This search targets a density of 5.514 g/cm³ (within 0.090 g/cm³) for InAs (zinc blende), varying the share of In replaced by Al. All runs use PET-MAD-S 1.6 in UPET. Runs can be performed at 0, 25, 50, 75 and 100 %, but not at any intermediate setting.

The first calculation, at 50 %, yields 4.746 g/cm³. This is too low, and one run does not show which way to go, so we try 100 %, which gives 3.691 g/cm³. Drawing a straight line through the latest two points puts the target near 14 %. At 25 %, the closest setting, the result is 5.176 g/cm³. By a linear estimate the target lies near 8 %. The nearest setting we can use is 0 %, which gives 5.544 g/cm³. This matches the target of 5.514 g/cm³ within the tolerance, so the search ends.

Here is the full list of runs, in the same order as they were made.

```
share replaced (%),density (g/cm³)
50,4.746
100,3.691
25,5.176
0,5.544
```